We want to find the biaxial strain in the (001) plane at which Ca2MgP2H4O10 (P-1) has a volume per atom of 10.050 Å³, to within 0.030 Å³. The calculations use MACE-MPA-0 in MACE 0.3.16. Calculations can be done at -2, -1, 0, +1 and +2 % and at no other settings.

Starting at 0 %, we obtain 10.195 Å³. So far the result is too high. We know that stretching a crystal usually gives it more volume. That points us to -1 %, and this run gives 10.060 Å³. This lands close enough to 10.050 Å³, and we stop.